Aim of these runs: find the share of P replaced by As at which the formation energy of AlIn4SbP4 (I-4) comes to -0.2174 eV/atom within 0.0009 eV/atom. Method: PBEsol, program: VASP 6.6.1. My calculations are restricted to 0, 25, 50, 75 and 100 %, so the answer has to come from those runs.

Run 1, at 0 %, gives -0.2228 eV/atom. The first run already sat at an end of the available settings and gave a value that is too low. Only one direction is left to try. I took 50 %, which gives -0.2124 eV/atom. Taking the last two points as a straight line puts the target at roughly 26 %, so I go to 25 %, the nearest setting. It gives -0.2173 eV/atom. That is inside the tolerance, and I need no further runs.